This example searches among 11 point defects in crystals that contain aluminium. The goal is a substitution energy of 9.00 eV, within 0.20 eV. Each run calculates one candidate with r2SCAN+D4 in the unnamed plane-wave code.

From earlier calculations, each candidate has a known change in volume per atom. The table gives them.

```
candidate   crystal structure                                                              defect  change in volume (%)
ZnAl2O4                spinel                                           P-doped, cell of 28 atoms                  5.60
AlInP2                  P-4m2                                          Ga-doped, cell of 32 atoms                 −0.05
AlGaBAs3                 P3m1                                          In-doped, cell of 54 atoms                  0.99
Al2CuAgTe4                I-4                                           P-doped, cell of 32 atoms                 −2.26
LiAl                    Fd-3m                                          Cu-doped, cell of 32 atoms                 −1.00
Al4SbAs2P               P-42m                                           N-doped, cell of 64 atoms                 −1.97
AlAgO2                   R-3m                                          Se-doped, cell of 52 atoms                  3.40
AlGaInP3                 P3m1  Cd-doped, +1% biaxial strain in the (0001) plane, cell of 24 atoms                  0.40
BaAl2Se2S2               Cccm                                           P-doped, cell of 28 atoms                  0.39
AlGa3In2N6               P3m1                                           C-doped, cell of 36 atoms                  0.73
LaAlO3                   R-3c                                          Zn-doped, cell of 70 atoms                  0.92
```

For point defects in crystals that contain aluminium, earlier results link the two properties: a larger change in volume per atom mostly comes with a higher substitution energy. This tells us which candidate to try.

1. First we calculate P-doped BaAl2Se2S2. This gives 3.13 eV.
2. This is too low. So we pick a crystal with a larger change in volume per atom: P-doped ZnAl2O4, with 5.60 %. It gives 9.02 eV.

This is the crystal sought. We found it after two runs.